# Finding the biaxial strain in the (001) plane that gives Cu6Sn5 (C2/c) a chosen mean nearest-neighbour distance

Using MACE-MPA-0 in MACE 0.3.16, we vary the biaxial strain in the (001) plane for Cu6Sn5 (C2/c) until its mean nearest-neighbour distance comes to 2.612 Å, within 0.003 Å. Keep in mind that runs can be done only at -3, -1.5, 0, +1.5 and +3 %.

Our first run is at +1.5 %. It yields 2.643 Å. So far the result is too high, and stretching a crystal usually moves its atoms apart. That points to 0 % as the next setting. It gives 2.630 Å. A straight line through the two latest results hits the target at about -2.1 %. The closest setting is -1.5 %, with a result of 2.613 Å. That is within the tolerance, which ends the search after three runs.